In this protocol the density of states near the Fermi level of 11 crystals that contain tantalum is calculated one crystal after the other with BEEF-vdW in VASP until one of them reaches 0.68 states/eV per atom within 0.02 states/eV per atom.

To guide the search, we use the mean atomic mass, which is known for each candidate and is shown below.

```
candidate  structure  mean atomic mass (u)
Hf2TaC3       I4/mmm                  95.7
TiTaAlW         P4mm                 109.9
TaAlCu          Imma                  90.5
TaWGe         P4/nmm                 145.8
ZrTaAlC       P6_3mc                  77.8
TiTaSi4         F222                  56.9
TiTa2Si6        C222                  64.3
TaCo2Ru       P4/mmm                 100.0
TiTa3Si2        Fmm2                 107.8
TaNbVN3          P-6                  61.1
TiTaVN3          P-6                  53.6
```

In earlier results for crystals that contain tantalum, those with a higher mean atomic mass have mostly shown a higher density of states near the Fermi level too, and the selection of candidates relies on this. The calculation for TaNbVN3, the first candidate, yields 0.27 states/eV per atom. To raise the value toward the target, a crystal with a higher mean atomic mass is chosen next: TiTa3Si2, at 107.8 u, which gives 0.63 states/eV per atom. From the last two results on a straight line, the target lies at about 114.3 u in mean atomic mass. The run on TiTaAlW (109.9 u) gives 0.59 states/eV per atom. The calculation for TiTaAlW does not follow the rule of thumb and leaves the value further from the target. The mean atomic mass is therefore not the sole factor, and the search continues. Because the last result is too low, we move to TaWGe, whose mean atomic mass of 145.8 u is higher. The calculation yields 0.69 states/eV per atom. The calculation for TaWGe gives 0.69 states/eV per atom, which is within the tolerance, so the search is complete after four runs.